Among 10 crystals of space group I4_1md, the one with an elastic constant C11 of 43.40 GPa, within 7.00 GPa, is sought. The elastic constant C11 is calculated for one candidate at a time, with SevenNet-0 in SevenNet. The volume per atom of each candidate is known from earlier calculations. The values are listed below.

```
candidate,volume per atom (Å³)
TiMoB2,10.4
NbP,16.2
FeMoB2,9.4
TaAs,17.7
CrMoB2,9.4
Al2TeS2,26.5
WAs,16.6
NbAs,18.0
NbN,11.1
YTaO4,13.6
```

The choice is guided by earlier results for crystals of space group I4_1md. In these, a larger volume per atom mostly went with a lower elastic constant C11.

First, TaAs is calculated. The result is 246.72 GPa. The value is too high. The next candidate, Al2TeS2, has a larger volume per atom (26.5 Å³). For it, 45.90 GPa is obtained. With this crystal, the search is complete after two runs.